# Searching films with (11-20) faces that contain sulfur for a given electron affinity

Which of the 10 films with (11-20) faces that contain sulfur has an electron affinity of 2.9 eV, give or take 0.1 eV? I checked one candidate at a time with HSE06 calculations in VASP. All structures had been relaxed beforehand with PBEsol.

I have listed the band gap for every candidate below, as known from earlier calculations.

```
candidate        crystal structure                    film  band gap (eV)
RbLaS2(11-20)                 R-3m                   8.5 Å           3.48
MgCdSeS(11-20)                 R3m                   6.2 Å           3.23
KGdS2(11-20)                  R-3m                   6.1 Å           2.50
ScInTeS(11-20)                   –  7 Å, Te at the surface           1.40
Ge3TeSeS(11-20)               P3m1                   7.9 Å           1.11
MgS2(11-20)                   R-3m                   9.8 Å           2.17
Ga2CS(11-20)                   R3m                  10.5 Å           1.87
Pb2SeS(11-20)                 R-3m                  10.6 Å           0.47
NaBiS2(11-20)                 R-3m                  12.0 Å           2.36
ZnCdSeS(11-20)                 R3m                   8.1 Å           2.85
```

For films with (11-20) faces that contain sulfur, previous results suggest that the band gap and the electron affinity mostly move in opposite directions. Candidates with a larger band gap should therefore have a smaller electron affinity, and I chose on that basis.

MgS2(11-20) came first and gave 3.5 eV. The value was above the target. Going to a larger band gap meant KGdS2(11-20), at 2.50 eV, which gave 2.2 eV. A straight line through the last two results puts the target at a band gap of about 2.32 eV. Of the candidates left, NaBiS2(11-20) comes nearest (2.36 eV), and it gave 2.9 eV. That puts it within the tolerance, so I stopped the search with this crystal.